For Si3N4 (P6_3/m), the question is which strain along [0001] under uniaxial stress yields a transverse strain of 0.14 %, within 0.03 %. The answer is sought through PBEsol calculations performed with VASP 6.6.1. Calculations are available only at the following settings: -1.5, -0.75, +0.75 and +1.5 %.

Starting at +1.5 %, the value obtained is −0.28 %.

At this stage the result is too low. It is known that a crystal that is stretched in one direction usually shrinks across it. The search therefore moves to +0.75 %, where the value is −0.14 %.

From the last two runs, a linear estimate puts the target at approximately −0.75 %. The nearest setting that can be used is −0.75 %, which gives 0.14 %.

This meets the target within the tolerance. The search concludes after three runs.